# Ge2SeS (single layer): finding the strain along a shortest lattice vector under uniaxial stress that gives the wanted band gap

Here the goal is a band gap of 1.332 eV for Ge2SeS (single layer), within 0.004 eV, and the setting to vary is strain along a shortest lattice vector under uniaxial stress. All runs use LAK in VASP. Before these runs, all structures were relaxed with PBEsol. The available runs are at 0, +1, +2 and +4 %, and computing at any other setting was not possible.

Starting at 0 %, the result is 1.375 eV.

With the first run at the end of the range already too high, the search could only move one way. Running +1 % gave 1.345 eV.

Since the change was in the right direction but too small, +2 % comes next, with 1.324 eV.

Since +1 % and +2 % are adjacent settings and their results straddle 1.332 eV without either landing within tolerance, there is nothing more to try. The nearest is +2 %, giving 1.324 eV. Drawing a straight line between the two gives about +1.6 %.